**Biaxial strain in the (0001) plane required for a target volume per atom in HfSeS (P3m1)**

Task: find the biaxial strain in the (0001) plane at which the volume per atom of HfSeS (P3m1) reaches 23.23 Å³, within 0.03 Å³. Calculations with PBE+D3(BJ) in GPAW 26.7.0 answer this. The available settings are limited to -0.5, 0, +0.5 and +1 %. No other values can be run.

At 0 %, the result is 22.86 Å³. The current value is too low, and stretching a crystal usually gives it more volume. The search therefore moves to +0.5 %. The result there is 23.05 Å³.

A straight line through the last two runs reaches the target near +0.97 %. The nearest available setting, +1 %, gives 23.23 Å³. This is close enough to 23.23 Å³. The search is complete.